Here we search for the biaxial strain in the (001) plane at which the minimum optical phonon frequency of HfO2 (P4_2/nmc) equals 100.7 cm⁻¹ to within 3.0 cm⁻¹, using LDA in VASP 6.6.1. We can only run the calculation at 0, +0.75, +1.5 and +2.25 %.

The starting point is 0 %, with a result of 109.3 cm⁻¹.

A first run at the outermost setting gave a value that was too high. The only way to go from there is toward the other end, so we tried +0.75 % next and got 101.2 cm⁻¹. That falls within the tolerance, which finishes the search after two runs.